Searching crystals of space group P4/mmm for a target volume per atom

The question is which of 12 crystals of space group P4/mmm has a volume per atom of 24.122 Å³, within 0.400 Å³. We calculate the volume per atom one candidate at a time with r2SCAN in the unnamed plane-wave code. For reference, the known values of mean atomic mass are:

| candidate | mean atomic mass (u) |
|---|---|
| Ni5SiAs | 57 |
| Zn3SnO4 | 47 |
| ZnSnPF | 59 |
| BaCaHf2O6 | 63 |
| Sr2NbSnO6 | 48 |
| Co2RuMo | 79 |
| In5Ag | 114 |
| Ti3Rh2Mo | 74 |
| AgPd | 107 |
| LiInSe2 | 70 |
| KLaCr2O6 | 38 |
| MnCo2Ni2Pt2Ru | 98 |

Earlier results for crystals of space group P4/mmm show that a higher mean atomic mass mostly goes with a larger volume per atom. We use that to guide the choice.

We start with BaCaHf2O6. Its volume per atom is 14.086 Å³. That is too low, so we move to a crystal with a higher mean atomic mass: In5Ag, at 114 u. It gives 24.319 Å³. That matches the target of 24.122 Å³, and the search ends with this crystal.